Biaxial strain in the (001) plane as a control parameter for the minimum direct gap of HfSiO4 (Cmmm)

The biaxial strain in the (001) plane at which the minimum direct gap of HfSiO4 (Cmmm) equals 1.809 eV within 0.010 eV is sought. Calculations are carried out with WC in ABINIT 10.8.3. The crystal structures used here had been relaxed beforehand with PBE. Only the settings -3, -2, -1 and 0 % are available for runs.

The first run is made at 0 % and gives 1.748 eV. The first run was made at the extreme setting of the range, and the value obtained there was too low. Only settings on one side remain, so -2 % is run next. It gives 1.888 eV. The last two runs are joined by a straight line, which meets the target at roughly -0.9 %. A run at -1 %, the nearest available setting, yields 1.813 eV. The search therefore ends, the target of 1.809 eV having been reached within the tolerance after three runs.